We look for the pressure at which the Fermi velocity of AlNi (CsCl type) reaches 7.21 ×10⁵ m/s within 0.01 ×10⁵ m/s, and answer this with r2SCAN calculations in VASP. Only the settings 0, 1.5, 3 and 4.5 GPa are open to calculation.

The search begins at 0 GPa, where the result is 7.18 ×10⁵ m/s. A first result below the target at the outermost setting leaves only one direction open. The search therefore turns to 1.5 GPa and finds 7.21 ×10⁵ m/s. With this value inside the tolerance, no further run is needed.